Task: find the share of Si replaced by Sn at which Si5Ge4C (Imm2) has a lattice parameter b of 20.003 Å, give or take 0.070 Å. Each run uses PET-OMat-S in UPET. We can only run the calculations at 0, 40, 60, 80 and 100 %.

A first calculation at 100 % gives 21.234 Å. Starting at an extreme setting gave a value that was too high. Only one direction is now open. The next run uses 60 % and returns 20.159 Å.

We have not gone far enough. The next run is at 40 %, a step further on. It returns 19.973 Å. That is close enough to 20.003 Å. The search stops after three runs.